Out of 8 crystals that contain silver, I want one whose band gap comes to 0.64 eV within 0.03 eV. The calculations use PBE+rVV10L in VASP, and I do them for one candidate at a time. Before these calculations, all structures had been relaxed with r2SCAN. For each candidate I already have the mean atomic mass:

```
candidate  structure  mean atomic mass (u)
AgMo            Pmma                 101.9
Ag10SbPS8         Cm                  74.4
Ag5SbS4       Cmc2_1                  78.9
Ag2SnBr6       Fm-3m                  90.4
NbAg            Pmma                 100.4
Ag5PS4        Cmc2_1                  69.9
VAg3O4         I-42m                  54.8
AgW             Pmma                 145.9
```

Earlier results for crystals that contain silver show that those with a higher mean atomic mass mostly have a smaller band gap. This relation guides the choice among the candidates.

Starting with Ag10SbPS8, I obtain a band gap of 0.72 eV.

The value lies above the target, which points to a higher mean atomic mass. The next candidate is Ag5SbS4, with 78.9 u, and it yields 0.62 eV.

That matches the target of 0.64 eV, and the search ends after two runs.